This section looks for a crystal among 12 films with (110) faces that contain oxygen whose band gap is 5.36 eV, give or take 0.20 eV. Candidates are calculated one by one with PBE in VASP.

For reference, the following table lists the mean nearest-neighbour distance of each candidate, taken from earlier calculations.

```
candidate      crystal structure                    film  mean nearest-neighbour distance (Å)
Mg2SO(110)                P4/mmm                  19.4 Å                                2.239
BaO(110)               rock salt                   9.9 Å                                2.646
Li2O(110)           antifluorite                   8.2 Å                                1.956
LiBO2(110)                 I-42d                   6.0 Å                                1.536
TaBiO4(110)             I4_1/amd                   5.3 Å                                1.927
Lu2Si2O7(110)               C2/m                  10.7 Å                                1.742
FeSbO4(110)               I4_1md                   9.4 Å                                1.917
LiInO(110)                     –  9 Å, In at the surface                                2.116
Y2Si2O7(110)                   –  11 Å, O at the surface                                1.749
LaNO4(110)              I4_1/amd                  10.0 Å                                1.570
LiCoO2(110)               P4/mmm                   6.3 Å                                1.893
MoSO(110)           half-Heusler                   5.9 Å                                2.184
```

Earlier work on films with (110) faces that contain oxygen suggests a helpful rule for them: where the mean nearest-neighbour distance is larger, the band gap is mostly smaller. This guides the choice.

We begin with Mg2SO(110), whose band gap comes out as 3.04 eV.

That is too low, so we turn to a crystal with a smaller mean nearest-neighbour distance: FeSbO4(110), whose mean nearest-neighbour distance is 1.917 Å. It gives 0.16 eV.

Here the trend fails: FeSbO4(110) lands further from the target, so factors other than the mean nearest-neighbour distance must play a part. The search goes on. Since the result is below the target, the next candidate should have a smaller mean nearest-neighbour distance. We pick LiBO2(110) (1.536 Å), which gives 5.35 eV.

So this crystal is the one sought, found in three runs.